The share of Sn replaced by Al at which Sn (I4_1/amd) reaches a target distance to the site's neighbours

The aim is to find the share of Sn replaced by Al that brings the distance to the site's neighbours of Sn (I4_1/amd) to 2.999 Å within 0.030 Å. We calculate this with PBEsol in SIESTA 5.4.2. We compute this quantity only at 0, 3.12, 6.25 and 12.5 %.

At 3.12 %, the calculation yields 2.952 Å. This is too low, and a single run does not show which way to go, so we add a second run at 6.25 %, which gives 2.949 Å. The last step goes the wrong way, so we move to 0 %, on the other side, which gives 3.087 Å. Between 0 % and 3.12 %, two adjacent settings, the result passes through the target of 2.999 Å without either run landing within the tolerance. The better of the two is 3.12 %, at 2.952 Å. A linear estimate puts the crossing at roughly 2.0 %.

The table below lists all runs described above in the order in which we performed them.

| share replaced (%) | mean distance to neighbours (Å) |
|---|---|
| 3.12 | 2.952 |
| 6.25 | 2.949 |
| 0 | 3.087 |